Using VASP and PBE, we sought the biaxial strain in the (001) plane at which the density of Ba4ZrHf3S2O10 (P4mm) comes to 6.915 g/cm³, with a tolerance of 0.010 g/cm³. The possible settings are -1, 0, +1 and +2 %, and no others.

A first calculation at -1 % yields 7.090 g/cm³.

The current value is too high. Stretching a crystal usually lowers its density, so +1 % is the next choice, and it gives 6.908 g/cm³.

The result is within tolerance, which ends the search after two runs.

Between the runs, an interpolation puts exactly 6.915 g/cm³ near +0.92 %.